This entry determines, by calculations with PET-OMAD-S in UPET, the biaxial strain in the (001) plane that brings the density of HfTi3Si4 (Pm) to 5.87 g/cm³ within 0.01 g/cm³. The available runs are limited to the settings -0.75, 0, +0.75 and +1.5 %.

At +0.75 %, the starting point, the result is 5.92 g/cm³. The search has so far produced a value that is too high. Because stretching a crystal usually lowers its density, it proceeds to +1.5 %, where the result is 5.87 g/cm³. This falls within the tolerance of the target, so the search ends.